We are looking for a crystal with an elastic constant C12 of 137.4 GPa, within 4.0 GPa, among 13 crystals that contain oxygen. The elastic constant C12 of each candidate is calculated with MACE-MPA-0 in MACE 0.3.16, one by one.

From previous calculations, the candidates have these values of volume per atom:

| candidate | structure | volume per atom (Å³) |
|---|---|---|
| Ba2SrSn3O9 | P-3m1 | 14.394 |
| Mg4TiSnO8 | F-43m | 11.253 |
| SrCaZr2O6 | Fm-3m | 14.592 |
| LaTiAl2O6 | P4/mmm | 10.359 |
| LuSc3O6 | R3 | 12.344 |
| Ba3HfSnO7 | I4mm | 16.108 |
| Al3InO6 | R3 | 9.701 |
| Lu4ScAl2GaO12 | R3 | 11.671 |
| BaSrHfTiO6 | F-43m | 13.582 |
| Li2FeIrO4 | R-3m | 9.989 |
| PtIrO4 | P-42_1m | 11.182 |
| ZrTiO4 | R-3m | 10.433 |
| Na2MgSi2O6 | R-3 | 12.451 |

Past results for crystals that contain oxygen point the way, since a larger volume per atom in these crystals has mostly come with a lower elastic constant C12.

BaSrHfTiO6 goes first, and its elastic constant C12 comes out at 99.2 GPa. That is too low, so the next pick has a smaller volume per atom: LuSc3O6, at 12.344 Å³. It gives 135.9 GPa. That matches the target of 137.4 GPa, so this crystal is the one the search was after.